Goal: a surface energy of 1.43 J/m², within 0.04 J/m², among 16 films that contain indium. Candidates are run singly with MACE-MPA-0 in MACE 0.3.16.

Earlier calculations provide the following mean nearest-neighbour distances for the candidates.

| candidate | crystal structure | film | mean nearest-neighbour distance (Å) |
|---|---|---|---|
| In2Ni2Au(11-20) | P3m1 | 4.3 Å | 2.58 |
| AlGaIn2Sb4(11-20) | R3m | 6.8 Å | 2.73 |
| InGaZnO4(11-20) | R3m | 8.3 Å | 1.98 |
| ScInCdO4(11-20) | R3m | 5.2 Å | 2.07 |
| GaIn3Te2Se2(100) | C2 | 4.1 Å | 2.71 |
| LiInAsCl(11-20) | R3m | 8.4 Å | 2.48 |
| MgGaInO4(11-20) | R3m | 5.1 Å | 1.97 |
| InPt3(311) | Cu3Au type | 3.6 Å | 2.69 |
| ScInN2(10-10) | R-3m | 4.7 Å | 2.11 |
| La2ScInO6(010) | P2_1/c | 5.9 Å | 2.12 |
| LiInSe2(110) | I-42d | 8.4 Å | 2.54 |
| Na2Li4InSb(10-10) | R-3m | 4.2 Å | 2.85 |
| GaIn2Sb2As(010) | Imm2 | 20.2 Å | 2.66 |
| Ga3InN4(010) | Cm | 5.0 Å | 1.92 |
| InSb(110) | zinc blende | 7.0 Å | 2.83 |
| AlGaInBiSb4(100) | I-4 | 12.8 Å | 2.72 |

In earlier results for films that contain indium, the mean nearest-neighbour distance and the surface energy mostly move in opposite directions. A candidate with a larger mean nearest-neighbour distance is therefore expected to have a lower surface energy.

1. LiInSe2(110) is calculated first and gives 0.39 J/m².
2. The value is too low. Ga3InN4(010), whose mean nearest-neighbour distance is smaller at 1.92 Å, gives 1.44 J/m².

This is close enough to 1.43 J/m². The crystal sought has been found after two runs.